### Screening of films with (11-20) faces for a given electron affinity

The aim was to find which of 8 films with (11-20) faces has an electron affinity of 3.434 eV, within 0.100 eV. Candidates were calculated one after another using PBE in Quantum ESPRESSO. For each candidate, the band gap has been calculated previously. The values are collected below.

| candidate | crystal structure | film | band gap (eV) |
|---|---|---|---|
| GaP(11-20) | wurtzite | 3.9 Å | 2.0 |
| Ge2Sn(11-20) | P3m1 | 6.4 Å, H-capped | 0.9 |
| K2HCl(11-20) | R-3m | 6.4 Å | 2.8 |
| ScInO3(11-20) | R3c | 5.5 Å | 2.0 |
| Cs2PtI3Cl3(11-20) | R3m | 16.1 Å | 1.2 |
| MgZnSeS(11-20) | P3m1 | 12.1 Å | 2.3 |
| CdPbSeS(11-20) | P3m1 | 4.1 Å | 0.9 |
| CaCN2(11-20) | R-3m | 3.7 Å | 3.5 |

Earlier results for films with (11-20) faces show that those with a larger band gap mostly have a smaller electron affinity. This trend guides the choice of candidates. GaP(11-20) was calculated first and gave an electron affinity of 3.787 eV. Since the value was above the target, we chose a crystal with a larger band gap. The choice was K2HCl(11-20), at 2.8 eV, which gave 1.076 eV. The value was too low. The next candidate, MgZnSeS(11-20), has a smaller band gap of 2.3 eV, and it gave 3.711 eV. After three runs, no candidate met the search criterion. The values obtained, together with the selection rule, place the band gap of the sought crystal between 2.3 eV and 2.8 eV. No remaining untested crystal has a band gap in that range. The nearest value, 3.711 eV, was obtained for MgZnSeS(11-20).